BaSrMn2O6 (P-6m2): finding the strain along [1-100] under uniaxial stress that gives a wanted transverse strain

The question is which strain along [1-100] under uniaxial stress gives BaSrMn2O6 (P-6m2) a transverse strain of -0.238 %, within 0.050 %. It was answered by calculations with r2SCAN in VASP. Bear in mind that we can only look at -2.4, -1.2, +1.2 and +2.4 %, since those are the settings for which runs can be done here.

The search begins at +2.4 %, which gives -0.472 %.

The value so far is too low. Since a crystal that is stretched in one direction usually shrinks across it, the next setting to try is +1.2 %, which gives -0.247 %.

That is close enough to the target of -0.238 %, and the search ends.